Choice of a crystal with a prescribed density from crystals of two elements

To find which of 9 crystals of two elements has a density of 4.17 g/cm³ within 0.10 g/cm³, I calculated the candidates one by one using VASP 6.6.1 at the PBE level.

The following table gives the known mean atomic mass for every candidate.

| candidate | structure | mean atomic mass (u) |
|---|---|---|
| SbBr2 | Pn-3m | 93.9 |
| CdH | R-3m | 56.7 |
| Ta2Ru | cubic Laves | 154.3 |
| GaSb2 | P4/nmm | 104.4 |
| MgSe | rock salt | 51.6 |
| ZnO3 | Cu3Au type | 28.3 |
| In3Sb | Im-3m | 116.6 |
| Au2S3 | P6/mmm | 98.0 |
| K16H | Pm | 36.9 |

The choice was guided by earlier results for crystals of two elements, in which a higher mean atomic mass mostly came with a higher density.

A first calculation for K16H gave 0.88 g/cm³.

The value was too low. CdH has a higher mean atomic mass (56.7 u) and gave 6.79 g/cm³.

A straight line through the last two results put the target at a mean atomic mass of about 47.9 u. Of the remaining candidates, MgSe came nearest (51.6 u) and gave 4.12 g/cm³.

With this result inside the tolerance, this crystal is the one sought, found after three runs.